The aim is to find the share of Mg replaced by Zn at which MgO (rock salt) has a bulk modulus of 180 GPa, within 1 GPa. The bulk modulus is calculated with PBEsol in VASP. Calculations are available only at 0, 25, 50, 75 and 100 %.

We start at 100 %, which gives 188 GPa.

Settings on only one side remain after the first run, at an extreme setting, returned a value that is too high. Running 50 % next gives 174 GPa.

A straight line through the two latest runs meets the target at roughly 71 %. The next run is therefore at 75 %, the nearest available setting, giving 180 GPa.

With this result inside the tolerance, the search is complete after three runs.